# Adjusting the pressure to set the density of LaIr3Si2 (P6/mmm)

For LaIr3Si2 (P6/mmm), we searched for the pressure yielding a density of 12.7 g/cm³ within 0.1 g/cm³, with each run calculated at the r2SCAN level in the unnamed plane-wave code. Runs can be carried out only at 0, 2.5, 5 and 7.5 GPa, with no intermediate settings.

The search starts at 7.5 GPa with a result of 13.1 g/cm³. It is known that pressure raises the density. As the value reached so far is too high, the search moves to the side this points to, where 5 GPa gives 13.0 g/cm³. The last step went in the right direction but not far enough, so we continued further to 0 GPa, which gives 12.7 g/cm³. This agrees with the target of 12.7 g/cm³ within the tolerance, and the search therefore ends here.